Among 12 crystals of space group R3m, the search looks for a band gap of 1.78 eV, within 0.10 eV. Each candidate is calculated in turn with HSE06 in VASP. All crystal structures had first been relaxed with PBEsol. Already available for all candidates is the mean atomic mass:

| candidate | mean atomic mass (u) |
|---|---|
| Cd2TeS | 96 |
| Zn2TeS | 73 |
| Hg2TeS | 140 |
| Zn4PbS5 | 63 |
| ScZnInO4 | 41 |
| Cu3TeS3Cl | 56 |
| Al8C4S3O | 24 |
| Zn3Pb2SeS4 | 82 |
| GePb4TeSe4 | 134 |
| MgPbTeSe | 110 |
| Li3VTe3S | 61 |
| Ti2GeSnO8 | 35 |

Among crystals of space group R3m, a higher mean atomic mass has mostly gone with a smaller band gap in earlier results, and the choice follows this.

1. Calculated first, MgPbTeSe has a band gap of 0.90 eV.
2. The result falls short, so the search moves to a lower mean atomic mass: Zn3Pb2SeS4 (82 u) yields 0.98 eV.
3. Too low. Next comes Li3VTe3S, with a lower mean atomic mass of 61 u, giving 1.69 eV.

With this result the search is complete: this crystal meets 1.78 eV.